The aim here is to find the strain along [001] under uniaxial stress that gives Si4Ge3SnC2 (Cm) a volume per atom of 17.809 Å³ within 0.020 Å³. All calculations were done with GFN1-xTB in tblite. Only -2, -1, 0, +1 and +2 % can be used as settings.

The first run, at 0 %, gives 17.713 Å³.
The value so far is too low. Since stretching a crystal usually gives it more volume, I moved to +1 %, which gave 17.797 Å³.
This is within the tolerance of the target, so I stopped the search here.